At which strain along [0001] under uniaxial stress does B5As2P3 (R3m) reach a uniaxial stress of −11.88 GPa, to within 1.00 GPa? This is settled by LDA calculations run in CP2K. Only -3, -1.5, +1.5 and +3 % are available as settings for the runs.

Run 1, at −1.5 %, comes out at −6.07 GPa. Result too high at this point. It is known that more stretching needs more tensile stress. Following that, −3 % was tried and gave −12.52 GPa.

Close enough to −11.88 GPa. Done after two runs. An exact −11.88 GPa would lie at roughly −2.85 %, by interpolation between the runs.